In this example we had 10 crystals of space group R3m and wanted to find one with a minimum optical phonon frequency of 144.2 cm⁻¹, within 5.0 cm⁻¹. We calculated the minimum optical phonon frequency with LDA in CP2K, one candidate at a time.

Before starting, we collected the mean nearest-neighbour distance of every candidate from earlier calculations, as shown in the following table.

\begin{tabular}{lr}
\hline
candidate & mean nearest-neighbour distance (Å) \\
\hline
GaBAsN & 1.780 \\
AlBN2 & 1.630 \\
GeSnBi2Te5 & 2.989 \\
CdSnSeS & 2.781 \\
BAsN2 & 1.697 \\
InAlN2 & 1.937 \\
Al4AsP3 & 2.359 \\
Hg2TeS & 2.591 \\
Al4As3P & 2.403 \\
GePbAs2 & 2.485 \\
\hline
\end{tabular}

We used a trend seen in earlier results for crystals of space group R3m: those with a larger mean nearest-neighbour distance mostly had a lower minimum optical phonon frequency. This guided which candidate we picked. The first candidate was Hg2TeS, and its minimum optical phonon frequency came out as 18.1 cm⁻¹. This was too low, so next we chose a crystal with a smaller mean nearest-neighbour distance: InAlN2, whose mean nearest-neighbour distance is 1.937 Å. It gave 143.2 cm⁻¹. Since this matched the target of 144.2 cm⁻¹ closely enough, we had found the crystal we wanted.